Finding the biaxial strain in the (001) plane that gives YTaO4 (I-4m2) a chosen minimum direct gap

The question here is at which biaxial strain in the (001) plane the minimum direct gap of YTaO4 (I-4m2) reaches 3.43 eV, within 0.01 eV. We answer it with r2SCAN calculations in VASP 6.6.1. The available settings are limited to 0, +0.8, +1.6 and +2.4 %.

We start at 0 % and get 3.55 eV.

The first run already used a setting at one end of the range, and its result came out too high. That leaves only the settings on one side, so the next run uses +0.8 %, which gives 3.49 eV.

The last two runs, joined by a straight line, put the target at roughly +1.60 %. At +1.6 %, the closest setting to that, the result is 3.43 eV.

This lies within the tolerance around the target of 3.43 eV, and the search stops after three runs.